The aim is to find the pressure at which TiAl (P4/mmm) has a minimum optical phonon frequency of 281.20 cm⁻¹, within 1.00 cm⁻¹. The minimum optical phonon frequency is calculated with PBEsol in Quantum ESPRESSO. Calculations are available only at 0, 3, 6 and 9 GPa.

The search begins at 0 GPa, with a result of 272.11 cm⁻¹.

With the extreme setting already giving too low a value, only settings in one direction are left to test. Next is 3 GPa, with a result of 281.28 cm⁻¹.

With this result inside the tolerance, the search is complete after two runs.

An exact value of 281.20 cm⁻¹ corresponds, by interpolation between the runs, to about 2.97 GPa.